This entry documents a search among 12 films with (11-20) faces that contain arsenic for an ionisation energy of 5.071 eV (tolerance 0.020 eV), evaluating candidates individually with PBE in VASP 6.6.1.

Values of band gap from earlier calculations are available for all candidates and are shown here.

```
candidate            crystal structure                    film  band gap (eV)
Al2Ga3As3P2(11-20)                 R3m                   6.0 Å          0.407
Al2Ga2Sb3As(11-20)                 R3m                   4.3 Å          1.367
Al2SbAs(11-20)                     R3m                   8.5 Å          0.922
AlGa4As5(11-20)                    R3m                   8.1 Å          1.078
In4CdAs4S(11-20)                   R3m                   4.3 Å          1.530
Al8BiSbAs4P2(11-20)                  –  8 Å, Bi at the surface          0.917
In2B2AsP3(11-20)                     –  7 Å, As at the surface          0.494
AlInAsP(11-20)                     R3m                   4.1 Å          1.950
AlGaBiAs(11-20)                    R3m                   8.6 Å          0.612
Al3Sb2As(11-20)                   P3m1                   8.6 Å          0.858
In2SbAs(11-20)                    P3m1                   9.1 Å          0.869
Al2In3SbAs4(11-20)                 R3m                   8.6 Å          1.022
```

Earlier results for films with (11-20) faces that contain arsenic show that those with a larger band gap mostly have a higher ionisation energy. This guides the choice of the next candidate. For Al3Sb2As(11-20), the first crystal calculated, the ionisation energy is 4.979 eV. Since the result is below target, Al2In3SbAs4(11-20) is chosen for its larger band gap of 1.022 eV. It gives 4.938 eV. Against the guiding tendency, the value for Al2In3SbAs4(11-20) is further from the target. The search continues, taking this into account, since the band gap is not decisive on its own. Since the result is below target, Al2Ga2Sb3As(11-20) is chosen for its larger band gap of 1.367 eV. It gives 5.085 eV. The search therefore ends with this crystal, having required three runs in total.